# Locating a desired value of defect formation energy among gallium vacancies in crystals that contain antimony

Which of 13 gallium vacancies in crystals that contain antimony comes to a defect formation energy of 1.11 eV, within 0.03 eV, was determined through successive SevenNet-l3i5 calculations in SevenNet, one candidate per run. Values of the outward shift of the neighbours from earlier calculations are available for all candidates and are given in the table.

| candidate | crystal structure | defect | mean outward shift of neighbours (Å) |
|---|---|---|---|
| GaInSbAs | R3m | Ga vacancy, cell of 27 atoms | -0.2 |
| Ga2InSb2P | Imm2 | Ga vacancy (next to 2 P and 2 Sb), cell of 29 atoms | -0.1 |
| GaSb | zinc blende | Ga vacancy, cell of 31 atoms | -0.3 |
| AlGa4InSb6 | P3m1 | Ga vacancy (site 1 of 4), cell of 35 atoms | -0.2 |
| Al2Ga2SbAs2P | Fmm2 | Ga vacancy, cell of 31 atoms | -0.2 |
| Al3Ga2Sb4As | R3m | Ga vacancy (next to 4 Sb), cell of 29 atoms | -0.3 |
| GaIn5SbAs5 | P3m1 | Ga vacancy, cell of 47 atoms | -0.2 |
| Ga3InSb2As2 | Amm2 | Ga vacancy (site 1 of 2), cell of 31 atoms | -0.2 |
| AlGa2Sb2As | Cm | Ga vacancy (site 3 of 4), cell of 35 atoms | -0.3 |
| AlGa3Sb2As2 | Pmm2 | Ga vacancy (site 2 of 3), cell of 31 atoms | -0.3 |
| AlGa6SbAs6 | Cm | Ga vacancy (site 2 of 6), cell of 27 atoms | -0.2 |
| Al2Ga5Sb7 | Imm2 | Ga vacancy (site 2 of 3), cell of 27 atoms | -0.3 |
| AlGa2SbAs2 | Imm2 | Ga vacancy (next to 4 As), cell of 29 atoms | -0.2 |

The choice was guided by earlier results for gallium vacancies in crystals that contain antimony, in which a larger outward shift of the neighbours usually accompanied a higher defect formation energy.

The initial candidate, the Ga vacancy in GaInSbAs, has a calculated defect formation energy of 1.25 eV. Too high a value calls for a smaller outward shift of the neighbours, so the Ga vacancy in GaSb, with -0.3 Å, follows and gives 1.10 eV. This crystal is therefore the one that was sought, and the search ended there.